The task is to find which of 11 crystals of space group P2/m that contain oxygen has a shear modulus of 117.25 GPa, within 3.00 GPa. The shear modulus is calculated for one candidate at a time with PBEsol in VASP 6.6.1. Values of formation energy for each candidate, from earlier calculations, are listed below.

```
candidate	formation energy (eV/atom)
NaLiO4	-0.87
SiGeSn2O8	-1.95
Hf2GeSnO8	-2.67
AlGaCu2O4	-1.77
MgZn4CdO6	-1.53
ZrSi2GeO8	-2.61
PtSnO4	-1.16
SiGe2SnO8	-1.97
Hf2SiGeO8	-2.85
Mg4GeSnO8	-2.37
Mg4TiSnO8	-2.64
```

In earlier results for crystals of space group P2/m that contain oxygen, formation energy and shear modulus mostly change in opposite directions. Candidates are chosen accordingly. The first candidate is SiGe2SnO8. Its shear modulus comes out as 127.92 GPa. Too high. Moving to a higher formation energy, the next run is AlGaCu2O4 (formation energy −1.77 eV/atom), with a result of 70.72 GPa. The linear estimate is a formation energy of about −1.93 eV/atom. Among the candidates not yet calculated, SiGeSn2O8 is closest with −1.95 eV/atom. It gives 115.26 GPa. The crystal therefore matches the target, and no further candidates are needed.